Which of 12 crystals that contain bromine has a band gap of 4.9 eV, within 0.2 eV? The band gap is calculated with LDA in FLEUR, one candidate at a time. The crystal structures come from an earlier relaxation with r2SCAN+D3(BJ). The mean atomic mass of each candidate is already known:

```json
[
  {"candidate": "ZnBr2", "structure": "R-3m", "mean atomic mass (u)": 75.1},
  {"candidate": "La2GeBr2", "structure": "R-3m", "mean atomic mass (u)": 102.1},
  {"candidate": "InCuBr4", "structure": "C2/m", "mean atomic mass (u)": 83.0},
  {"candidate": "HgBr", "structure": "I4/mmm", "mean atomic mass (u)": 140.2},
  {"candidate": "BeBr2", "structure": "Ibam", "mean atomic mass (u)": 56.3},
  {"candidate": "BiTeBr", "structure": "P6_3mc", "mean atomic mass (u)": 138.8},
  {"candidate": "K2SrH2Br2", "structure": "P4/mmm", "mean atomic mass (u)": 46.8},
  {"candidate": "BiBrO", "structure": "P4/nmm", "mean atomic mass (u)": 101.6},
  {"candidate": "CdBr2", "structure": "R-3m", "mean atomic mass (u)": 90.7},
  {"candidate": "AuBr", "structure": "P4_2/ncm", "mean atomic mass (u)": 138.4},
  {"candidate": "BeBrCl", "structure": "Ima2", "mean atomic mass (u)": 41.5},
  {"candidate": "HgBr2", "structure": "R-3m", "mean atomic mass (u)": 120.1}
]
```

The choice is guided by earlier results for crystals that contain bromine: where the mean atomic mass is higher, values of band gap are mostly lower. The first result, for AuBr, is 1.4 eV. Too low. Moving to a lower mean atomic mass, the next candidate is BeBr2 (56.3 u), which yields 4.9 eV. This is the crystal that was looked for, and the search ends.